## The volume per atom of Co9Ni2Pt (P4/mmm) as a function of biaxial strain in the (001) plane

The aim of this series is to determine at which biaxial strain in the (001) plane the volume per atom of Co9Ni2Pt (P4/mmm) reaches 11.280 Å³, within 0.020 Å³. Calculations with PET-OMat-S in UPET are used to answer this. It should be noted that results can be obtained only at 0, +1.5, +3 and +4.5 %.

The initial run was made at +1.5 % and produced 11.420 Å³.

It is established that stretching a crystal usually gives it more volume. Given that the value so far is too high, the next setting to examine is 0 %, and its result is 11.283 Å³.

This value agrees with the target of 11.280 Å³ within the tolerance, and the search ends here.